Setting the share of O replaced by Cl to reach a chosen distance to the site's neighbours in AlGaO3 (C2/m)

We want to find the share of O replaced by Cl at which the distance to the site's neighbours of AlGaO3 (C2/m) reaches 1.9687 Å, within 0.0400 Å. We answer this with calculations using PBEsol in VASP 6.6.1. The runs are limited to 0, 5.56, 8.33 and 16.67 %.

We start at 8.33 %. The result is 2.4338 Å. The result is too high. One run is not enough to show the direction. So we also run at 0 %, which gives 1.9551 Å. So the target of 1.9687 Å is met within the tolerance. It took two runs. Between the runs, interpolation gives about 0.24 % for exactly 1.9687 Å.